Search over 9 crystals of space group Pm that contain sulfur for a minimum direct gap of 1.47 eV, to within 0.04 eV. Calculations: rev-vdW-DF2 in VASP 6.6.1, one crystal at a time. Earlier calculations already give the volume per atom of every candidate. Listed below.

| candidate | volume per atom (Å³) |
|---|---|
| W2SeS3 | 18.676 |
| Ge2Sn2TeSeS2 | 25.885 |
| Ge3SnS4 | 21.834 |
| Sn2Pb2Se3S | 27.888 |
| W4TeSe3S4 | 19.863 |
| In8Se7S | 29.458 |
| Ge5Sn3Se4S4 | 23.640 |
| W4Te7S | 24.614 |
| Ge2Sn2TeS3 | 25.105 |

For crystals of space group Pm that contain sulfur, a larger volume per atom has mostly gone with a smaller minimum direct gap in earlier results. This guides the choice here.

For Ge2Sn2TeSeS2, taken first, the calculated minimum direct gap is 0.56 eV. Too low, so next a crystal with a smaller volume per atom: W2SeS3 (volume per atom 18.676 Å³), which gives 1.54 eV. The last two results, joined by a straight line, meet the target at a volume per atom of about 19.191 Å³. Of the remaining crystals, W4TeSe3S4 (19.863 Å³) is closest. It gives 1.14 eV. Search closed without a match. Going by the results so far and the rule used to guide the search, the crystal sought should have a volume per atom between 18.676 Å³ and 19.863 Å³, but none of the untried candidates falls in that range. Closest result: W2SeS3, at 1.54 eV.